### Pressure required for a target Young's modulus in Mg2FeH6 (Fm-3m)

For Mg2FeH6 (Fm-3m), the pressure giving a Young's modulus of 235.4 GPa, within 4.0 GPa, was sought. The runs used PBEsol in VASP 6.6.1. Runs were available for 0, 5, 10 and 20 GPa, and only for these.

The run at 0 GPa came first and yielded 155.6 GPa. Next came 5 GPa, which gave 178.3 GPa. It was chosen because the first run, made at an extreme setting, had given a value that was too low, leaving settings on one side only.

The straight line through the last two points crossed the target at about 17.6 GPa. At 20 GPa, the nearest setting, the result was 234.6 GPa. This was within the tolerance, and the search ended after three runs.